The task: find one of 9 crystals that contain silicon whose Young's modulus is 219.3 GPa, within 10.0 GPa. We calculate candidates one by one with MACE-MPA-0 in MACE. We already know the volume per atom of every candidate from earlier calculations. Here they are.

| candidate | volume per atom (Å³) |
|---|---|
| SmAuSi (P4/nmm) | 21.9 |
| HfTiSiGeO8 (I-4m2) | 10.9 |
| VW2Si6 (C2/m) | 13.3 |
| ZrHfCo3NiSi4 (P2) | 13.6 |
| NiPd3Pt2SiGe2 (Pm) | 14.7 |
| Ni3Pt3Si2Ge (Pm) | 13.4 |
| Si4Ge3SnPb3C5 (Pm) | 18.0 |
| HfMoSi4 (P4/mmm) | 14.4 |
| ZnSiSbAs (I2_12_12_1) | 25.2 |

We draw on earlier results for crystals that contain silicon. In these, a larger volume per atom mostly means a lower Young's modulus. That steers the choice.

Candidate one is HfMoSi4. The calculation gives 311.0 GPa. The result lies above the target. The next candidate needs a larger volume per atom. We take Si4Ge3SnPb3C5 (18.0 Å³) and get 72.2 GPa. The last two results give a linear estimate: a volume per atom of about 15.8 Å³. We take NiPd3Pt2SiGe2, at 14.7 Å³, as the nearest remaining candidate. It gives 108.1 GPa. Compare the remaining candidates with the range from 14.4 Å³ to 14.7 Å³. The results so far and the search rule put the wanted volume per atom inside this range. No untried candidate lies inside it. The search therefore ends without a result. Of the crystals computed, HfMoSi4 gives the closest value, 311.0 GPa.